**Strain along [0001] under uniaxial stress and the transverse strain of In2AsN (R3m)**

Calculations with r2SCAN in VASP show at which strain along [0001] under uniaxial stress the transverse strain of In2AsN (R3m) comes to -0.550 %, within 0.060 %. Only the settings -2, -1, +1 and +2 % are available for runs.

At -2 %, the first run yields 0.612 %.

A value that is too high calls for a change of setting. Since a crystal that is stretched in one direction usually shrinks across it, the change went toward -1 %. This gave 0.311 %.

The last two runs suggest, on a straight line, about +1.9 %. So the next run is at +2 %, the nearest setting. It gives -0.551 %.

The value falls within the tolerance. The search took three runs in all.